I looked for the biaxial strain in the (001) plane at which the mean nearest-neighbour distance of TlCuSe2 (I-42d) hits 2.526 Å (tolerance 0.001 Å), using PBE+U in VASP 6.6.1. Runs are only available at -0.75, 0, +0.75 and +1.5 %.

At 0 % the result is 2.522 Å. Since stretching a crystal usually moves its atoms apart and the value so far is too low, +1.5 % is the next setting to try. It gives 2.530 Å. A straight line through the last two runs reaches the target at about +0.75 %. The nearest available setting is +0.75 %, which gives 2.526 Å. +0.75 % does it, with 2.526 Å against the target of 2.526 Å. Total: three runs.